I want the biaxial strain in the (001) plane at which CdF2 (fluorite) has an in-plane stress of -2.80 GPa, to within 0.30 GPa. To find it, I run PET-OMat-S calculations in UPET 0.3.1. For the calculations, I am limited to -1.6, -0.8, +0.8 and +1.6 %.

A first run at -0.8 % yields -1.33 GPa.

-1.6 % is the next setting I try, because the value is too high and more stretching needs more tensile stress. It yields -2.80 GPa.

The result lies within the tolerance, and I end the search.